### Finding the strain along [001] under uniaxial stress at which GaCuSe2 (I-42d) has a desired uniaxial stress

The aim was to find the strain along [001] under uniaxial stress at which GaCuSe2 (I-42d) attained a uniaxial stress of -0.418 GPa within 0.040 GPa. Calculations were performed with PET-OMAD-S+D3(BJ) in UPET. Only the settings -1, -0.5, +0.5 and +1 % were available for the calculations.

A first calculation was performed at -0.5 % and yielded -0.224 GPa. The next step followed from the fact that more stretching needs more tensile stress. Given that the value so far was too high, -1 % was evaluated and produced -0.440 GPa. The result was accordingly accepted as matching the target of -0.418 GPa, and the search was stopped.